Which biaxial strain in the (0001) plane brings the density of CdCl2 (R-3m) to 3.984 g/cm³? We accept results within 0.006 g/cm³. Each run is done with VASP 6.6.1 at the PBE+D3(BJ) level. Only the settings -1, 0, +1 and +2 % are available for runs.

Starting point: 0 %. This gives 4.057 g/cm³. So far the result is too high. From physics, stretching a crystal usually lowers its density. The next setting is chosen on the side this points to. +2 % gives 3.981 g/cm³. This value is close enough to the target of 3.984 g/cm³. The search took two runs.